### Tuning the volume per atom of Ti2SiGe (Pmmm) by share of Ti replaced by Hf

Exercise: at which share of Ti replaced by Hf does the volume per atom of Ti2SiGe (Pmmm) reach 15.513 Å³, within 0.100 Å³? Calculations with PET-OMat-S in UPET answer this. The available settings are limited to 0, 25, 50, 75 and 100 %.

Run 1, at 100 %, gives 18.393 Å³.

Since the first run sat at the end of the range and came out too high, the search can move in one direction only. Step: 50 %, giving 17.019 Å³.

Not far enough yet. The next run, further along at 25 %, gives 16.260 Å³.

A straight line through the last two runs reaches the target at about 0 %. The nearest available setting is 0 %, which gives 15.465 Å³.

The result meets the target 15.513 Å³ within the tolerance, so no further run is needed.